Locating a required maximum zone-centre phonon frequency without LO shift among crystals of space group R3m

Exercise: which of 11 crystals of space group R3m has a maximum zone-centre phonon frequency without LO shift of 564.4 cm⁻¹, within 20.0 cm⁻¹? The maximum zone-centre phonon frequency without LO shift is calculated with SevenNet-0 in SevenNet, one candidate at a time. From earlier calculations, the candidates have the following values of bulk modulus.

| candidate | bulk modulus (GPa) |
|---|---|
| Al4Sb3As | 52.4 |
| GaIn6N7 | 117.7 |
| Sc2AlGa2N5 | 215.2 |
| Li2V3MnO8 | 105.5 |
| Ti5Pt5Si2Ge3 | 148.2 |
| Al2SbAs | 55.0 |
| HgSnCO | 109.1 |
| Al2PN | 84.8 |
| Si9Ge | 90.8 |
| In7Ni4Sb | 76.8 |
| Mg2ZnCd2Te5 | 36.6 |

Earlier results for crystals of space group R3m show bulk modulus and maximum zone-centre phonon frequency without LO shift mostly rising together: a higher bulk modulus, a higher maximum zone-centre phonon frequency without LO shift. The next candidate is chosen accordingly.

Calculating HgSnCO first yields a maximum zone-centre phonon frequency without LO shift of 629.5 cm⁻¹.

The result is above the target, so we move to a lower bulk modulus and take Al2PN, at 84.8 GPa. Result: 574.5 cm⁻¹.

The search ends here: this crystal is the one sought, after two runs.